In this example we search 11 crystals of space group P6_3/mmc that contain oxygen for a density of 4.47 g/cm³, allowing 0.20 g/cm³, and we calculate the density of one candidate at a time with optB88-vdW in SIESTA 5.4.2. The mean atomic mass of each candidate is known beforehand and is listed below.

```
candidate  mean atomic mass (u)
ScAuO2                    68.48
NaNbO2                    36.97
NbO2                      41.63
TaO2                      70.98
RbScO2                    40.61
YAlO3                     32.78
SrO                       51.81
LiScO2                    20.97
WO2                       71.95
CuScO2                    35.12
YAgO2                     57.19
```

Among crystals of space group P6_3/mmc that contain oxygen, a higher mean atomic mass has mostly gone together with a higher density in earlier results. We use this trend to decide which candidate to try next. We start with NbO2, whose density comes out as 5.57 g/cm³. As the last result is too high, we pick YAlO3, whose mean atomic mass of 32.78 u is lower, and find 4.52 g/cm³. This crystal thus meets the target of 4.47 g/cm³ within the tolerance, and the search is complete after two runs.